Searching among crystals that contain gallium for a given mean nearest-neighbour distance

Which of 11 crystals that contain gallium has a mean nearest-neighbour distance of 1.938 Å, within 0.030 Å? The mean nearest-neighbour distance is calculated for one candidate at a time with MACE-MPA-0 in MACE.

Already available for all candidates is the mean atomic mass, listed here:

```
candidate             mean atomic mass (u)
GaIn2P3 (Imm2)                       65.38
Ga3In2Sb2As3 (Cm)                    90.71
Li3AlGaInO6 (Cm)                     27.36
Ga5InAs2N4 (Cm)                      55.78
AlGa3SbN3 (P3m1)                     49.99
Sc3Al3GaB5N12 (P31m)                 21.15
Zn3GaInO6 (R3m)                      43.33
Cs2LiGaI6 (P4/mmm)                  110.39
Al2Ga3InSb6 (P31m)                   92.38
ScAl2GaN4 (P3m1)                     28.08
Ga2In2BiP3 (Cm)                      83.87
```

Among crystals that contain gallium, a higher mean atomic mass has mostly gone with a larger mean nearest-neighbour distance in earlier results, and the search uses this as a guide.

For the first candidate, Ga2In2BiP3, the result is 2.505 Å. To bring the value down, a crystal with a lower mean atomic mass is chosen: Zn3GaInO6, at 43.33 u. It gives 2.004 Å. By a linear estimate from the last two results, the target lies near a mean atomic mass of 37.99 u. The closest remaining candidate is ScAl2GaN4 (28.08 u), which gives 1.941 Å. That matches the target of 1.938 Å, and the search stops with this crystal.